Among 16 films that contain oxygen, I look for one with an ionisation energy of 6.62 eV, within 0.10 eV, calculating one candidate at a time with PBE in VASP 6.6.1.

The mean nearest-neighbour distance of each candidate is known from earlier calculations and appears in the table below.

<table>
<tr><th>candidate</th><th>crystal structure</th><th>film</th><th>mean nearest-neighbour distance (Å)</th></tr>
<tr><td>LaYO3(11-20)</td><td>P3m1</td><td>3.8 Å</td><td>2.176</td></tr>
<tr><td>Mg5ZnO6(100)</td><td>C2/m</td><td>6.4 Å</td><td>2.115</td></tr>
<tr><td>SrTiO3(100)</td><td>I4/mcm</td><td>11.1 Å</td><td>2.004</td></tr>
<tr><td>ZrO2(001)</td><td>I4_1/amd</td><td>5.4 Å</td><td>2.084</td></tr>
<tr><td>MgBe3O4(010)</td><td>Cm</td><td>7.1 Å</td><td>1.636</td></tr>
<tr><td>GeO2(001)</td><td>–</td><td>7 Å, Ge at the surface</td><td>1.851</td></tr>
<tr><td>ZnSnO3(0001)</td><td>R-3</td><td>4.8 Å</td><td>1.955</td></tr>
<tr><td>CdSO4(100)</td><td>Pmn2_1</td><td>13.2 Å</td><td>1.619</td></tr>
<tr><td>Sc2Si2O7(110)</td><td>C2/m</td><td>10.2 Å</td><td>1.721</td></tr>
<tr><td>CsKO(11-20)</td><td>–</td><td>8 Å, K at the surface</td><td>2.539</td></tr>
<tr><td>GaInCu2O4(11-20)</td><td>P-3m1</td><td>4.8 Å</td><td>1.884</td></tr>
<tr><td>AgIO4(110)</td><td>I-42m</td><td>7.4 Å</td><td>1.892</td></tr>
<tr><td>Al4SiO8(001)</td><td>C2/m</td><td>14.8 Å</td><td>1.779</td></tr>
<tr><td>HfSnO4(010)</td><td>Cmmm</td><td>10.4 Å</td><td>2.035</td></tr>
<tr><td>ScAlO3(11-20)</td><td>R3c</td><td>10.2 Å</td><td>1.903</td></tr>
<tr><td>GdVO4(110)</td><td>I4_1/amd</td><td>7.7 Å</td><td>1.826</td></tr>
</table>

The choice follows a trend from earlier results for films that contain oxygen: a larger mean nearest-neighbour distance mostly comes with a lower ionisation energy. For GeO2(001), the first candidate, the ionisation energy comes out at 7.07 eV. That is too high, so I take a crystal with a larger mean nearest-neighbour distance next: AgIO4(110), whose mean nearest-neighbour distance is 1.892 Å. It gives 6.73 eV. Too high, so I move to a larger mean nearest-neighbour distance. ScAlO3(11-20) has 1.903 Å and comes out at 6.65 eV. This lies within the tolerance, so the search ends with this crystal after three runs.